# Searching films with (110) faces for a target electron affinity

Which of 11 films with (110) faces has an electron affinity of 2.585 eV, within 0.200 eV? We calculate the electron affinity candidate by candidate with LAK in VASP 6.6.1. The structures come from a prior relaxation with LDA. Before the search starts, we list the band gap of each candidate from earlier calculations.

| candidate | crystal structure | film | band gap (eV) |
|---|---|---|---|
| Sn2Pb5Se7(110) | – | 15 Å, Sn at the surface | 0.481 |
| Cd2Pb5Se7(110) | – | 15 Å, Cd at the surface | 0.413 |
| ZnGeAs2(110) | – | 8 Å, As at the surface | 0.625 |
| RbKNa2H4(110) | – | 10 Å, Rb at the surface | 2.897 |
| BeSe(110) | zinc blende | 5.4 Å | 2.555 |
| KNaH2(110) | – | 10 Å, K at the surface | 3.471 |
| KNa2TlH4(110) | – | 10 Å, Tl at the surface | 2.045 |
| LuYN2(110) | P4/mmm | 7.1 Å | 0.891 |
| IrSbS(110) | Pmn2_1 | 12.1 Å | 0.511 |
| Ge2Pb5Se7(110) | – | 15 Å, Ge at the surface | 0.165 |
| Zn2Ge2BiAs3(110) | – | 8 Å, Bi at the surface | 0.295 |

Among films with (110) faces, a larger band gap has mostly gone together with a smaller electron affinity in earlier results, and the search makes use of this. The search opens with Ge2Pb5Se7(110). Its electron affinity is 4.953 eV. The result lies above the target. We move to a larger band gap and choose KNa2TlH4(110) (2.045 eV), which yields 1.510 eV. Since the result is too low, we go to a smaller band gap: LuYN2(110), at 0.891 eV, gives 2.462 eV. For LuYN2(110) the value is 2.462 eV, close enough to 2.585 eV. The search takes three runs.